### Finding the share of Si replaced by C that gives Si (diamond) a desired lattice parameter a

Here the question is at which share of Si replaced by C the lattice parameter a of Si (diamond) comes to 5.40 Å (within 0.01 Å). Calculations with MEAM in LAMMPS 22 Jul 2025 provide the answer. Runs are available at 0, 1.85, 3.12 and 6.25 % and at no other settings.

At 6.25 %, the starting point, the result is 5.32 Å. Because the first run was already at a limit of the range and came out too low, the remaining choices all fall on one side. 3.12 % was next in line and produced 5.37 Å. Following a straight line through the two most recent runs, we expect the target around 1.2 %. At 1.85 %, the nearest available setting, we obtain 5.40 Å. That result lies within the tolerance, and no further runs were needed. The search took three runs in total.